At what biaxial strain in the (0001) plane does Ba2TaBiO6 (R-3) reach a strain normal to the plane of -1.770 %, to within 0.200 %? Calculations with MACE-MPA-0 in MACE answer this. We can run calculations at -2, -1, +1 and +2 % and at no other settings.

We start at -1 %, which gives 1.071 %. The value so far is too high. Since a crystal that is stretched in a plane usually gets thinner across it, the next run moves to +2 %, which gives -1.735 %. That is close enough to the target of -1.770 %, and the search stops after two runs.